### Matching the mean nearest-neighbour distance of Ti3V2N5 (R-3m) to a target by changing the pressure

We search for the pressure that brings the mean nearest-neighbour distance of Ti3V2N5 (R-3m) to 2.057 Å ± 0.002 Å. All runs use PET-MAD-S 1.6 in UPET. The choice of setting is limited to 0, 5, 10, 15 and 20 GPa.

A first calculation at 0 GPa yields 2.078 Å.

The value so far is too high. Since pressure usually brings the atoms closer together, the next setting is 5 GPa. It gives 2.067 Å.

From a straight line through the last two points, the target lies at about 9.5 GPa. The run at 10 GPa gives 2.056 Å.

This lies within the tolerance. The search stops here, after three runs.